**Which thickness of a film with (10-11) faces gives Y2C (R-3m) the mean nearest-neighbour distance we want**

I ran PET-OMAD-S in UPET 0.3.1 to find the thickness of a film with (10-11) faces at which Y2C (R-3m) reaches a mean nearest-neighbour distance of 2.391 Å. The tolerance was 0.003 Å. I can only run it at 6.1, 9.1, 12.2 and 15.2 Å.

The first run, at 6.1 Å, gives 2.337 Å. My first run sat at the very end of the available settings. Its value came out too low. So the search can only move in one direction. I ran 9.1 Å next. The result is 2.380 Å.

Still short of the target, though in the right direction. At 12.2 Å the result is 2.392 Å. That result meets the target within the tolerance. No further runs are needed.

I have put every run in the table below, in order.

```
thickness (Å)  mean nearest-neighbour distance (Å)
6.1                                          2.337
9.1                                          2.380
12.2                                         2.392
```